Among 10 crystals that contain tellurium, a crystal with a band gap of 1.05 eV, within 0.04 eV, is sought. Calculations with PBE+D3(BJ) in CP2K are carried out for one candidate after another. All calculations were performed on structures previously relaxed with PBE.

Known values of the mean atomic mass for the candidates are given in the following table.

```
candidate	mean atomic mass (u)
Hg8Te3SeS4 (P3m1)	137.2
ZnTe (wurtzite)	96.5
Cu3TeS3Cl (R3m)	56.2
ZnHgTeSe (Pmm2)	118.1
ZnCd3Te2Se2 (Cmm2)	102.0
K6MgTe4 (P6_3mc)	69.9
CdHg4TeSe4 (Imm2)	135.8
MgZnCd2Te4 (Amm2)	103.1
Cs2Zn3TeN2 (P6/mmm)	77.2
ZnTe (P6_3mc)	96.5
```

In the earlier results for crystals that contain tellurium, the band gap was mostly smaller for crystals whose mean atomic mass is higher. This trend guided the order in which candidates were examined.

The search begins with CdHg4TeSe4, which gives 0.00 eV.

Since the value is too low, a candidate with a lower mean atomic mass is chosen. ZnTe (P6_3mc) (96.5 u) gives 1.06 eV.

The target of 1.05 eV is matched within the tolerance by this crystal, and the search was closed after two runs.